Choosing among crystals of space group R3 by their formation energies

Problem: find a crystal among 12 crystals of space group R3 with a formation energy of -0.58 eV/atom, within 0.10 eV/atom. Method: calculate the formation energy with PBEsol in VASP, candidate by candidate. The following table gives the known mean atomic mass for each candidate.

```json
[
  {"candidate": "Zn2Cd2GeSn3O12", "mean atomic mass (u)": 48.82},
  {"candidate": "Ru4Ge3Pb", "mean atomic mass (u)": 103.67},
  {"candidate": "TiAl3O6", "mean atomic mass (u)": 22.48},
  {"candidate": "LaScAlBiO6", "mean atomic mass (u)": 51.58},
  {"candidate": "Fe3RuSn4", "mean atomic mass (u)": 92.93},
  {"candidate": "LuYAl2O6", "mean atomic mass (u)": 41.38},
  {"candidate": "TiAlGa2O6", "mean atomic mass (u)": 31.03},
  {"candidate": "Co4SbAs3S4", "mean atomic mass (u)": 59.21},
  {"candidate": "Mn2FeCuO6", "mean atomic mass (u)": 32.53},
  {"candidate": "YGaIn2O6", "mean atomic mass (u)": 48.43},
  {"candidate": "La2CdNiO6", "mean atomic mass (u)": 54.49},
  {"candidate": "Co3PdSi4", "mean atomic mass (u)": 49.44}
]
```

The choice is guided by earlier results for crystals of space group R3, in which a higher mean atomic mass mostly comes with a higher formation energy.

The search starts with TiAl3O6, which gives -3.02 eV/atom. To bring the value up, we pick a crystal whose mean atomic mass is higher: Co4SbAs3S4, at 59.21 u. The result is -0.52 eV/atom. Its value matches the target of -0.58 eV/atom within the tolerance, and the search stops after two runs.